### Search among crystals of four elements for a wanted effective hole mass

Question: which of 10 crystals of four elements has an effective hole mass of 0.27 mₑ, within 0.06 mₑ? The effective hole mass is calculated for one candidate at a time with AM05 in SIESTA. Structures: relaxed with PBE before these calculations. Candidates and their band gap from prior calculations:

```
candidate   structure  band gap (eV)
Cs2GePbI6      P4/mmm           0.85
MgZn4CdO6        P3m1           0.47
ZrHfGe2O8        C2/m           1.18
AlGa2In2N5     C222_1           0.76
YSc2InN4         Pmm2           0.89
HfTiPb2O6        P4mm           2.44
Ge3SnTe3Se         Cm           0.33
LaScAl2O6       I-42m           3.06
HfSiSn2O8        Immm           1.69
LaAl2BiO6         R32           2.57
```

Among crystals of four elements, those with a larger band gap have mostly had a larger effective hole mass in earlier results. The choice follows this trend. First run on HfTiPb2O6: 0.55 mₑ. The result is too high. The next candidate is HfSiSn2O8, with a smaller band gap of 1.69 eV. It gives 1.69 mₑ. The value for HfSiSn2O8 went the wrong way. The band gap is evidently not the only factor. A smaller band gap should lower the result. Candidate Ge3SnTe3Se (0.33 eV) gives 0.28 mₑ. This crystal meets the target within tolerance, found after three runs. End of search.